The task: among 12 crystals of four elements, find one with an elastic constant C13 of 129.0 GPa, within 5.0 GPa. Each candidate takes a SevenNet-l3i5 calculation in SevenNet, run one after another. The table below lists the volume per atom of every candidate, taken from earlier calculations.

| candidate | volume per atom (Å³) |
|---|---|
| Na2SnPbO4 (P-6m2) | 16.40 |
| CoNiRu2Si8 (R3m) | 13.93 |
| MgAlInO4 (R3m) | 11.54 |
| Sr3Hf2NbO9 (P4/mmm) | 14.05 |
| Mn3ZnCd2Te6 (P312) | 26.00 |
| Mn2ZnCdTe4 (R3m) | 32.46 |
| Ba2CuO2F (R-3m) | 22.67 |
| ScInCu2O4 (P-3m1) | 13.61 |
| TiAlGa2O6 (R3) | 9.96 |
| Zr2HfGeSe8 (P-42m) | 23.96 |
| AlCuPtRu2 (I4mm) | 13.49 |
| Ni3Pt2MoSi6 (P4mm) | 13.24 |

We can use a trend from earlier results: in crystals of four elements, a larger volume per atom usually comes with a lower elastic constant C13.

First comes Mn3ZnCd2Te6: 33.5 GPa. Too low. We pick a crystal with a smaller volume per atom, Na2SnPbO4 (16.40 Å³), and get 22.6 GPa. Na2SnPbO4 does not follow the rule of thumb, since its result is further from the target. So volume per atom is only a rough guide, and the search continues. Since the value is too low, the next candidate has a smaller volume per atom: TiAlGa2O6 with 9.96 Å³, giving 132.4 GPa. That matches 129.0 GPa closely enough, and we have found our crystal.